Calculations with HSE03, performed in the unnamed code, are used to determine the thickness of a film with (311) faces at which the density of states near the Fermi level of Ir (fcc) equals 0.978 states/eV per atom to within 0.010 states/eV per atom. The geometries were taken from an earlier relaxation with r2SCAN. Calculations are available only at the following settings: 3.5, 6.9, 10.4 and 13.9 Å.

The search begins at 13.9 Å, where the result is 0.870 states/eV per atom. The initial calculation was made at an extreme setting and produced a value below the target. This leaves only settings on one side, and the search proceeds to 6.9 Å, for which the result is 0.982 states/eV per atom. The run at 6.9 Å gives 0.982 states/eV per atom, which lies within the tolerance. The search thus ends after two runs.